For Au (bcc), I searched for the share of Au replaced by Na that brings the volume per atom to 19.633 Å³ ± 0.500 Å³. All runs used r2SCAN in GPAW. In this setup, runs are possible only at 0, 25, 50, 75 and 100 %.

At 0 %, the first result was 17.908 Å³. Because the first result was too low at the extreme setting, only one side of the range is left to search. I took 25 % next and obtained 18.469 Å³. The linear estimate from the two latest runs is 77 %. Taking the nearest setting, 75 %, I obtained 23.915 Å³. The results at 25 % and 75 % enclose the target. A run at 50 % gave 20.893 Å³. This search stops without a setting that meets the tolerance. The target of 19.633 Å³ falls between the results of the adjacent settings 25 % and 50 %, and neither is close enough. The best available is 25 %, which gave 18.469 Å³. A linear estimate between them places the target at about 37 %.